### Search over biaxial strain in the (10-10) plane for a target density of SnPbSe2 (R-3m)

Wanted is the biaxial strain in the (10-10) plane at which the density of SnPbSe2 (R-3m) comes to 7.203 g/cm³, give or take 0.020 g/cm³. The answer comes from calculations with PBE in CP2K. The available settings are limited to -3.6, -2.4, -1.2 and 0 %.

A first calculation at 0 % yields 6.912 g/cm³. So far the value is too low. It is known that stretching a crystal usually lowers its density. This points to −2.4 % as the next setting. The result is 7.112 g/cm³.

Joined by a straight line, the last two runs reach the target at about −3.5 %. So the next run is at −3.6 %, the nearest setting available. It gives 7.217 g/cm³. This meets the target of 7.203 g/cm³. The search took three runs.